For GaIn3S4 (Cm), the biaxial strain in the (100) plane is sought at which the mean nearest-neighbour distance equals 2.4881 Å to within 0.0020 Å. The runs use rev-vdW-DF2 in VASP. Calculations can be done at -2, -1, 0, +1 and +2 % and at no other setting.

A first calculation at +1 % yields 2.4773 Å.

It is known that stretching a crystal usually moves its atoms apart. With the current value too low, the search continues at +2 %, which yields 2.4869 Å. With this value the target of 2.4881 Å is met, and no further run is needed.